## Effect of biaxial strain in the (010) plane on the density of ScNbSn4 (F222)

At which biaxial strain in the (010) plane does the density of ScNbSn4 (F222) equal 7.25 g/cm³, within 0.02 g/cm³? The question is answered by PET-OMat-S calculations in UPET. The admissible settings for a run are limited to 0, +1, +2 and +3 %.

The initial run is made at 0 % and gives 7.57 g/cm³. At this stage the result was too high. It is known that stretching a crystal usually lowers its density. Accordingly, the search moved to +2 %, where the calculated value was 7.35 g/cm³.

A straight line through the last two runs reaches the target at about +2.9 %. The nearest available setting, +3 %, gives 7.24 g/cm³. This result lies within the tolerance, and the search ended.